I wanted to find the pressure at which Cu2AgSn (R3m) has a lattice parameter c of 21.7499 Å (tolerance 0.0300 Å), so I ran UPET with PET-MAD-S 1.6 at several settings. The settings available to me are 0, 2, 4 and 8 GPa, and nothing in between.

My first run, at 2 GPa, gave 21.8736 Å.

The last result was too high, and since pressure usually shortens the lattice parameters, 4 GPa was the sensible next setting. That run gave 21.7361 Å.

This is close enough to 21.7499 Å, and the search ended with that run.

Exactly 21.7499 Å should be reached near 3.80 GPa, interpolating between the results.